Screening crystals that contain oxygen for a given band gap

The aim is to find, among 10 crystals that contain oxygen, one whose band gap equals 1.3 eV within 0.3 eV. Candidates are calculated one at a time with r2SCAN, using the unnamed plane-wave code. Prior to these calculations, the structures were relaxed with r2SCAN+rVV10. Below, each candidate is listed with its known mean atomic mass.

```
candidate   structure  mean atomic mass (u)
ZnMoO4           C2/c                 37.55
MgSn3O4          P4mm                 55.55
ZnCuSn2O4        P4mm                 53.79
SeO2       P2_12_12_1                 36.99
CO2              Cmce                 14.67
ZnCdSn2O4        P4mm                 59.90
CO2              R-3c                 14.67
AgPbBrO        P4/nmm                102.74
CaO         rock salt                 28.04
Ge3Sn5O8         Imm2                 58.71
```

Among crystals that contain oxygen, a higher mean atomic mass mostly goes with a smaller band gap, according to earlier results. The search uses this trend.

1. We start with CaO, which gives 4.2 eV.
2. To lower the result, we select MgSn3O4, with a higher mean atomic mass of 55.55 u. Its value is 1.2 eV.

This matches the target of 1.3 eV, so the search ends with this crystal.